## Finding the right strain along [001] under uniaxial stress for a chosen band gap in BeCl2 (Ibam)

The goal is a band gap of 6.205 eV for BeCl2 (Ibam), give or take 0.007 eV. The question is what strain along [001] under uniaxial stress gets there. We use rev-vdW-DF2 calculations in VASP to find out. Runs were possible at a fixed set of settings only. These were 0, +1.5, +3 and +4.5 %.

The first run is at 0 %. It gives 6.343 eV. A value that is too high at an end of the range leaves just one direction to go. So the search moves to +1.5 %. This run gives 6.335 eV. The value moved toward the target but stopped short. The next run, at +3 %, gives 6.271 eV. A straight line through the last two runs hits the target at about +4.5 %. The nearest available setting is +4.5 %. It gives 6.201 eV. That is within the tolerance, and the search ends.

The following table gathers the runs described above, in the order they were done.

```
strain (%)  band gap (eV)
0                   6.343
1.5                 6.335
3                   6.271
4.5                 6.201
```